### Finding the biaxial strain in the (0001) plane that gives NbN (NiAs type) a chosen volume per atom

Calculations with PET-MAD-S 1.6 in UPET 0.3.1 seek the biaxial strain in the (0001) plane at which the volume per atom of NbN (NiAs type) equals 11.15 Å³, within 0.02 Å³. The possible settings are 0, +0.8, +1.6 and +2.4 %. Values between them were not calculated.

The first run is made at 0 %. The result is 10.72 Å³. So far the value was too low. The search moved to +0.8 % because stretching a crystal usually gives it more volume. This run gave 10.87 Å³. A linear estimate from the last two runs puts the target near +2.29 %. The closest setting is +2.4 %, which gives 11.15 Å³. This is close enough to the target. The search took three runs in all.